## Which share of Sb replaced by As gives ScSbTeSe2 (R3m) the wanted band gap

Runs with LDA in CP2K are used to locate the share of Sb replaced by As at which the band gap of ScSbTeSe2 (R3m) equals 0.45 eV, within 0.01 eV. Runs can be set up at 0, 25, 50, 75 and 100 %. Intermediate settings are not possible.

First run at 50 %: 0.34 eV. Too low. One run does not show which way to go, so a second run at 25 %: 0.39 eV. Same direction, further: run at 0 %, giving 0.45 eV. The target was 0.45 eV, and this result is within tolerance. Done.